The aim is a volume per atom of 12.7 Å³ for Al3CoCu2 (Fmm2), within 0.1 Å³, by changing the pressure. Each setting was calculated with PBE, using SIESTA 5.4.2. Keep in mind that we can only run the calculations at 0, 2.5, 5 and 10 GPa, so the answer has to be one of those settings.

The first run, at 0 GPa, gives 13.8 Å³. The current result is too high, and pressure lowers the volume per atom. Putting those two together, the next setting to try was 5 GPa. It gave 13.2 Å³. A straight line through the last two runs reaches the target at about 9.2 GPa. The nearest setting available is 10 GPa, which gives 12.8 Å³. That is within the tolerance, so the search stops here.